Finding the right strain along [100] under uniaxial stress for the density of Ba2HfTiO6 (P4/mmm)

You wanted to know what strain along [100] under uniaxial stress brings the density of Ba2HfTiO6 (P4/mmm) to 7.489 g/cm³, give or take 0.007 g/cm³. I ran PBEsol calculations in ABINIT to find out. The set-up only allows runs at -3.6, -2.4, -1.2 and 0 %, so I can't check any intermediate values.

I started at 0 %, which gave 7.398 g/cm³. Because stretching a crystal usually lowers its density, a value that is too low tells you which side of the range to search. I therefore went to −1.2 % and got 7.444 g/cm³.

A straight line through the last two runs reaches the target at about −2.4 %. The nearest available setting is −2.4 %, which gave 7.489 g/cm³. That falls within the tolerance, so no further runs were needed.

Below is a summary of each run mentioned above, kept in the order I ran them.

```
strain (%)  density (g/cm³)
0                     7.398
−1.2                  7.444
−2.4                  7.489
```